Which of 13 crystals that contain calcium has a maximum zone-centre phonon frequency without LO shift of 425 cm⁻¹, within 40 cm⁻¹? The maximum zone-centre phonon frequency without LO shift is determined for one candidate at a time with SIESTA using WC. Earlier calculations provide the volume per atom for every candidate, as summarised below.

| candidate | structure | volume per atom (Å³) |
|---|---|---|
| CaAl2C2 | P2/m | 14.58 |
| SrCaPI | P4/mmm | 30.19 |
| CaLiSn | P-6m2 | 24.31 |
| CaC2 | P-1 | 15.59 |
| CaZrO3 | cubic perovskite | 13.77 |
| Rb2CaH4 | I4/mmm | 20.59 |
| Ca2SiO4 | I4/mmm | 10.61 |
| CaSi2 | CdI2 type | 21.06 |
| Ba2CaB2O6 | R-3m | 13.52 |
| BaCa2PbSe | P4/mmm | 36.58 |
| SrCaPCl | P4/mmm | 26.40 |
| CaIn2C2 | P2/m | 17.95 |
| BaCa2PbS | P4/mmm | 33.76 |

For crystals that contain calcium, earlier results show that the volume per atom and the maximum zone-centre phonon frequency without LO shift mostly move in opposite directions, with a larger volume per atom usually coinciding with a lower maximum zone-centre phonon frequency without LO shift, and the search made use of this.

CaC2 is taken as the first candidate and yields 1835 cm⁻¹. Too high a result leads next to BaCa2PbSe, whose volume per atom of 36.58 Å³ is larger, and the calculation gives 295 cm⁻¹. A straight line through the last two results puts the target at a volume per atom of about 34.81 Å³. Of the remaining candidates, BaCa2PbS comes nearest with 33.76 Å³, and it gives 329 cm⁻¹. A straight line through the last two points indicates a volume per atom of about 25.80 Å³, and SrCaPCl, whose volume per atom of 26.40 Å³ is the nearest among the rest, returns 253 cm⁻¹. With SrCaPCl the search moves away from the target, which indicates that the volume per atom alone does not decide the outcome. Because the last value is too low, CaLiSn is chosen next for its smaller volume per atom of 24.31 Å³, yielding 365 cm⁻¹. Joining the last two results by a straight line suggests a volume per atom near 23.19 Å³. The nearest remaining candidate is CaSi2, with 21.06 Å³, for which the result is 433 cm⁻¹. This value matches the target of 425 cm⁻¹ within the tolerance, so this crystal is the one sought.